We screened 8 crystals of three elements for a minimum direct gap of 0.8 eV, within 0.1 eV, by calculating one candidate at a time with r2SCAN+rVV10 in VASP 6.6.1. The crystal structures had been relaxed with HSE06+D3 before these calculations.

For all candidates, the mean atomic mass was available beforehand and is listed below.

```
candidate        mean atomic mass (u)
HgH6C2 (P2_1/c)                    26
Bi2Te2S (R-3m)                    141
AlSbCl6 (C2/m)                     45
C4S3Cl4 (P-1)                      26
MgPSe3 (R-3)                       58
YSiTe3 (P-31m)                    100
AlIn2Se3 (P1)                      82
HfW2O8 (P-3m1)                     61
```

For crystals of three elements, earlier results indicated that the minimum direct gap was mostly smaller when the mean atomic mass was higher. The choice of candidates followed this trend.

First, 4.6 eV was obtained for HgH6C2.

As the result was too high, YSiTe3 followed, with a higher mean atomic mass of 100 u. It gave 1.3 eV.

This result was too high, so a crystal with a higher mean atomic mass was taken next: Bi2Te2S, with 141 u, gave 0.5 eV.

The search terminated after three runs without identifying the wanted crystal. Its mean atomic mass was constrained by the results and the guiding rule to lie between 100 u and 141 u, yet the untried candidates all lay outside this range. The result closest to it was 0.5 eV, obtained for Bi2Te2S.